Search over biaxial strain in the (11-20) plane for TaAgN2 (R-3m). Target density: 9.702 g/cm³ within 0.010 g/cm³. Each run is a PET-MAD-S 1.6 calculation in UPET. The available settings are -0.5, 0, +0.5 and +1 %. No others can be run.

The first run is at 0 %. It gives 9.775 g/cm³. Stretching a crystal usually lowers its density. The value so far is too high. So +0.5 % is tried next. It gives 9.705 g/cm³. The target was 9.702 g/cm³. This result is within the tolerance. No further runs are needed.